Minimum direct gap of CsTlF3 (Fm-3m) as a function of biaxial strain in the (001) plane

The goal is a minimum direct gap of 2.348 eV for CsTlF3 (Fm-3m), within 0.010 eV. The setting varied is the biaxial strain in the (001) plane. Calculations use PBE in CP2K 2026.2. Before these calculations, the structures had been relaxed with LDA. Runs are possible only at the following settings: -2, -1, 0, +1 and +2 %.

The search starts at 0 %. The result is 2.247 eV. The target is higher than this result. A second point is needed to find the direction. At +2 %, the value is 2.369 eV. Since the target lies between the values at 0 % and +2 %, the search narrows to that range. The next setting is +1 %. It gives 2.312 eV. For +1 % and +2 %, the two results lie on opposite sides of 2.348 eV. These settings are neighbours, so no setting in between can be tried. Neither result is within the tolerance. The closer one is 2.369 eV, from +2 %. Linear interpolation gives an estimate of about +1.6 %.